The pressure required for a set band gap in CdPbS2 (R3m)

We seek the pressure at which CdPbS2 (R3m) has a band gap of 1.07 eV, to within 0.02 eV. The band gap is calculated with PW91 using SIESTA 5.4.2. The geometries used here come from an earlier relaxation with PBE. Consider only 0, 2, 4 and 6 GPa, since runs at any other setting are not possible here.

A first calculation at 0 GPa gives 1.18 eV.

The first value is too high, and it was obtained at an end of the range. Only one direction is left. Setting 2 GPa gives 1.07 eV. Since this agrees with the target 1.07 eV within the tolerance, the search stops here.